Which biaxial strain in the plane normal to [001] brings Ga2S3 (P-3m1) to the desired shortest interatomic distance

The task was to determine the biaxial strain in the plane normal to [001] that brings the shortest interatomic distance of Ga2S3 (P-3m1) to 2.346 Å within 0.005 Å. I used PBE in the unnamed code for this. Runs are possible only at the following settings: -4.75, -1.46, 0, +4 and +4.08 %.

A first run at 0 % gave a value of 2.358 Å. It is known that stretching a crystal usually moves its atoms apart. As the value was too high, the next run used -4.75 %, and the result was 2.311 Å. The last two runs, joined by a straight line, suggest about -1.213 %. At -1.46 %, the nearest setting available, the result was 2.343 Å. With this result the target is met within the tolerance, after three runs.

All runs referred to so far appear in the table below, in the sequence in which they were performed.

```
strain (%)  shortest distance (Å)
0                           2.358
-4.75                       2.311
-1.46                       2.343
```